Crystals that contain lanthanum with a desired formation energy

Among 12 crystals that contain lanthanum, we seek one with a formation energy of -0.71 eV/atom ± 0.10 eV/atom, computing candidates in turn with PBEsol using VASP.

Already known for all candidates is the mean atomic mass, shown below.

| candidate | structure | mean atomic mass (u) |
|---|---|---|
| Ba2LaCu3O6 | P4/mmm | 58 |
| LaAl2Ge2 | P-3m1 | 68 |
| La2ScAlO6 | I4/m | 45 |
| Cs3LaBr6 | Fm-3m | 102 |
| KLaTi2O6 | Amm2 | 37 |
| K2La2BiSb | Pmm2 | 114 |
| CaLaSn5Pb | Pmm2 | 122 |
| LaYSc2O6 | Pmn2_1 | 41 |
| La2CoCuSb4 | P-4m2 | 111 |
| La2LuAlO6 | Pm | 58 |
| Ba2LaRuO6 | C2/m | 61 |
| La2GaAu4Sb | R-3m | 157 |

The choice is guided by earlier results for crystals that contain lanthanum: those with a higher mean atomic mass mostly have a higher formation energy.

La2LuAlO6 is tried first, with a formation energy of -3.41 eV/atom. Too low. A higher mean atomic mass is needed, so CaLaSn5Pb (mean atomic mass 122 u) is calculated, giving -0.53 eV/atom. Linear estimation suggests a mean atomic mass of about 118 u. Among those left, K2La2BiSb (114 u) is closest, with a result of -0.45 eV/atom. The step to K2La2BiSb went the wrong way, showing that the mean atomic mass is not all that counts. We continue. Since the value lies above the target, we turn to La2CoCuSb4, whose mean atomic mass is lower at 111 u. It gives -0.69 eV/atom. This crystal is the one sought, and the search ends.